Aim of these runs: find the biaxial strain in the (0001) plane at which the band gap of Si2C3 (R3m) comes to 0.54 eV within 0.01 eV. Method: r2SCAN, program: the unnamed code. I did not relax the structures with the method used for these numbers. They were relaxed with PBEsol first. The settings available to me are 0, +0.5, +1 and +1.5 %, and no others.

Starting point: +1.5 %, giving 0.79 eV. Result of the first run too high, and that run used the extreme setting at its end of the range. So I can only move one way. +1 % gives 0.71 eV. The linear estimate from the last two runs is about -0.06 %. Nearest setting available: 0 %. Result: 0.54 eV. Close enough to 0.54 eV. I stop the search after three runs.